Target: an ionisation energy of 3.4 eV, within 0.1 eV, from a pool of 11 films with (110) faces that contain hydrogen. Each run covers one candidate, using PBEsol in GPAW.

The table below lists the band gap for each candidate, as known from earlier calculations.

```json
[
  {"candidate": "Ba2PtH6(110)", "crystal structure": "Cmce", "film": "10.9 Å", "band gap (eV)": 2.0},
  {"candidate": "Rb4HCl3(110)", "crystal structure": "P4/mmm", "film": "16.2 Å", "band gap (eV)": 3.0},
  {"candidate": "CaHF(110)", "crystal structure": "half-Heusler", "film": "9.5 Å", "band gap (eV)": 3.9},
  {"candidate": "LiTeH(110)", "crystal structure": "Pmc2_1", "film": "3.7 Å", "band gap (eV)": 3.2},
  {"candidate": "Ca3SnH2(110)", "crystal structure": "Cmcm", "film": "20.7 Å", "band gap (eV)": 0.2},
  {"candidate": "LiH(110)", "crystal structure": "rock salt", "film": "18.3 Å", "band gap (eV)": 2.7},
  {"candidate": "Na2HF(110)", "crystal structure": "P4/mmm", "film": "9.4 Å", "band gap (eV)": 3.7},
  {"candidate": "CsKMnH6(110)", "crystal structure": "F-43m", "film": "6.0 Å", "band gap (eV)": 2.3},
  {"candidate": "NaHS(110)", "crystal structure": "P2_1/m", "film": "8.7 Å", "band gap (eV)": 3.1},
  {"candidate": "RbH(110)", "crystal structure": "rock salt", "film": "8.4 Å", "band gap (eV)": 2.3},
  {"candidate": "NaHO(110)", "crystal structure": "P2_1/m", "film": "9.4 Å", "band gap (eV)": 2.9}
]
```

The choice is guided by earlier results for films with (110) faces that contain hydrogen: where the band gap is larger, the ionisation energy is mostly higher as well.

Starting from LiH(110), the calculated ionisation energy is 4.2 eV. Above target, so we choose a smaller band gap. Ba2PtH6(110) (2.0 eV) gives 3.7 eV. With the result too high, we turn to Ca3SnH2(110), which has a smaller band gap (0.2 eV). Result: 2.9 eV. A band gap between 0.2 eV and 2.0 eV is what the results so far and the search rule ask for. None of the untried candidates has one, so the search closes without a hit. The nearest value was 3.7 eV, for Ba2PtH6(110).